Searching among crystals that contain arsenic for a given band gap

One at a time, 12 crystals that contain arsenic are calculated with WC in PySCF until one has a band gap of 1.230 eV, within 0.060 eV. Before these calculations, all structures had been relaxed with PBEsol.

Known values of mean atomic mass for the candidates:

| candidate | mean atomic mass (u) |
|---|---|
| B3As2N (Cmc2_1) | 32.71 |
| Ba2CdAs2 (Cmc2_1) | 107.38 |
| Ga3As2P (Imm2) | 65.00 |
| Ga4SbAs2P (Pm) | 72.68 |
| MoAs2 (C2/m) | 81.93 |
| Al2Ga3As3P2 (Cm) | 54.98 |
| Al4AsP3 (P-43m) | 34.47 |
| TmNiAs (half-Heusler) | 100.85 |
| Ga3As2P (Cc) | 65.00 |
| In2AsP (P3m1) | 83.88 |
| Al5InAs6 (Cm) | 58.27 |
| AlInAsP (P3m1) | 61.92 |

For crystals that contain arsenic, earlier results link a higher mean atomic mass to lower values of band gap in most cases, which guides the choice of candidate.

Calculated first, Ga3As2P (Cc) gives 0.787 eV.

Too low. Moving to a lower mean atomic mass, the next candidate is Al2Ga3As3P2 (54.98 u), which yields 0.862 eV.

The value is too low, so Al4AsP3 is tried next for its lower mean atomic mass of 34.47 u. It gives 1.211 eV.

Al4AsP3 meets the target with 1.211 eV, after three runs.